Finding the strain along [11-20] under uniaxial stress that gives NiCO3 (R-3c) a chosen volume per atom

The strain along [11-20] under uniaxial stress is varied until the volume per atom of NiCO3 (R-3c), calculated with r2SCAN in VASP, lies within 0.005 Å³ of 8.952 Å³. Calculations are available only at -1, 0, +1 and +2 %.

Starting at 0 %, the value is 8.918 Å³.

+2 % comes next and gives 8.986 Å³. It was chosen because the value so far is too low and stretching a crystal usually gives it more volume.

A straight line through the last two runs reaches the target at about +1.0 %. The nearest available setting, +1 %, gives 8.950 Å³.

This is within the tolerance, so the search ends after three runs.